This section describes a search for the pressure at which the calculated band gap of Ba2SnO4 (I4/mmm) equals 5.328 eV within 0.010 eV. All runs used PBE0@PBE as implemented in GPAW 26.7.0. The atomic positions and cell parameters used were those obtained from a previous PBEsol relaxation. Runs are available at 0, 1.5, 3 and 4.5 GPa and at no other settings.

Starting at 1.5 GPa, we obtain 5.229 eV. The result is under the target. A second calculation at 3 GPa, performed to find out which direction to follow, gives 5.328 eV. This meets the target of 5.328 eV: at 3 GPa, the value is 5.328 eV. In total, two runs were required.